Among 13 crystals that contain lithium, I searched for one with a band gap within 0.20 eV of 2.45 eV, calculating the candidates one at a time with r2SCAN in GPAW. Before the calculations, the crystal structures had been relaxed with PBEsol. The mean atomic mass of each candidate is already known and is listed below.

| candidate | structure | mean atomic mass (u) |
|---|---|---|
| Li2TaNbO6 | C2 | 38.37 |
| Li2CuP | Heusler | 27.10 |
| LiScO2 | I4_1/amd | 20.97 |
| LiYTe2 | R-3m | 87.76 |
| LiTa2AgO6 | R3 | 57.27 |
| Li4NiPdAs4 | C2/m | 49.26 |
| LiCuI2 | Pmn2_1 | 81.07 |
| LiTa2AuO6 | R3 | 66.18 |
| KLi3GeO4 | P-1 | 21.84 |
| Cs2LiMoF6 | Fm-3m | 48.27 |
| LiAuCl2 | P4/mmm | 68.70 |
| Li2TaSbO6 | R-3 | 41.26 |
| LiAgSe | P2_1 | 64.59 |

I relied on a trend seen in earlier results for crystals that contain lithium: where the mean atomic mass is higher, the band gap mostly falls.

A first run for Li2TaNbO6 gives 4.25 eV. Too high, so I looked for a higher mean atomic mass and took LiTa2AgO6 (57.27 u). The result is 2.54 eV. I therefore take this crystal as the answer to the search, after two runs in total.